### Finding the strain along [001] under uniaxial stress that gives TiTaRu2 (P4/mmm) its desired transverse strain

Calculations with PBE, performed in CP2K 2026.2, are used to locate the strain along [001] under uniaxial stress at which TiTaRu2 (P4/mmm) has a transverse strain of 0.35 %, within 0.04 %. Within this study, a crystal can be computed at -1, -0.5, +0.5 and +1 % only.

The search begins at +1 %, where the result is −0.44 %.

It is well established that a crystal that is stretched in one direction usually shrinks across it. As the current result was too low, the setting +0.5 % was the sensible next choice, and it returned −0.22 %.

A linear estimate from the two most recent results points to roughly −0.80 %. The closest setting that can be used is −1 %, and it yields 0.43 %.

The target lies between the results at −1 % and +0.5 %, so the next run is at −0.5 %, between the two. It gives 0.22 %.

None of the available settings reproduces 0.35 % within the tolerance. The two adjacent settings −1 % and −0.5 % give results on either side of it. The closest is −1 %, at 0.43 %, while a straight line drawn between the two results crosses the target at approximately −0.81 %.